**Which of the crystals that contain fluorine meets a target longitudinal speed of sound**

Which of 14 crystals that contain fluorine has a longitudinal speed of sound of 3.631 km/s, within 0.100 km/s? The longitudinal speed of sound is calculated with PBE in Quantum ESPRESSO 7.5, one candidate at a time.

The table below gives the known mean atomic mass of each candidate.

\begin{tabular}{lrr}
\hline
candidate & structure & mean atomic mass (u) \\
\hline
CsLi3F4 & Pm-3m & 29 \\
CsK3F4 & Pm-3m & 41 \\
PbF2 & fluorite & 82 \\
K2LiAlF6 & Fm-3m & 23 \\
Na2HF & P4/mmm & 16 \\
RbKZn2F6 & Fm-3m & 37 \\
LaOF & R-3m & 58 \\
Na4Br3F & Pm-3m & 44 \\
RbMnF3 & cubic perovskite & 39 \\
Cs2SiF6 & Fm-3m & 45 \\
Cs2CdF4 & I4/mmm & 65 \\
KAgSiF6 & F-43m & 32 \\
CsNa3F4 & Pm-3m & 35 \\
MgSc4ZnN4F4 & F-43m & 29 \\
\hline
\end{tabular}

In earlier results for crystals that contain fluorine, a lower longitudinal speed of sound mostly came with a higher mean atomic mass, so the mean atomic mass serves as a guide.

The search opens with CsNa3F4, and the result is 4.127 km/s. Above target. Next is Na4Br3F, chosen for its higher mean atomic mass (44 u), and it gives 3.620 km/s. That matches 3.631 km/s closely enough, so this crystal is the one.